## AlInSbP (R3m): mean nearest-neighbour distance against biaxial strain in the (0001) plane

Question: at which biaxial strain in the (0001) plane does the mean nearest-neighbour distance of AlInSbP (R3m) reach 2.5743 Å, within 0.0020 Å? We answer this with LDA calculations in CP2K. Only the settings 0, +1.5, +3 and +4.5 % are available for runs.

We start at +1.5 %. The result is 2.5524 Å. The search stands at a value that is too low. It is known that stretching a crystal usually moves its atoms apart. Following that, the next setting is +3 %. It gives 2.5649 Å.

A linear estimate from the last two points puts the target near +4.1 %. We run +4.5 %, the closest setting. It gives 2.5744 Å. The result falls within the tolerance. The search is done, with three runs in total.